For LaYO3 (P3m1), I searched for the biaxial strain in the (0001) plane that gives a minimum direct gap of 4.23 eV within 0.01 eV, using PBEsol in FLEUR. The setting can only take the values 0, +1, +2 and +3 %.

I began at 0 % and got 4.34 eV.
Too high at the extreme setting means the remaining settings are all on one side. The next run uses +1 % and returns 4.29 eV.
The last two runs, joined by a straight line, reach the target at roughly +2.2 %. At +2 %, the nearest possible setting, the result is 4.22 eV.
That is close enough to 4.23 eV to be within the tolerance, so no further runs are needed.